# Finding the pressure that gives CaMn2AsP (P3m1) a chosen density

Calculations with r2SCAN+rVV10 in VASP 6.6.1 are used to find the pressure at which the density of CaMn2AsP (P3m1) comes to 4.44 g/cm³, within 0.02 g/cm³. The available runs cover 0, 2, 4 and 8 GPa and nothing in between.

We start at 2 GPa and obtain 4.31 g/cm³. So far the result is too low, and pressure raises the density. That points the search toward 8 GPa, where the value becomes 4.65 g/cm³.

A straight line through the last two runs reaches the target at about 4.3 GPa. The nearest available setting is 4 GPa, which gives 4.43 g/cm³. That meets the target: at 4 GPa, the value is 4.43 g/cm³, after three runs in all.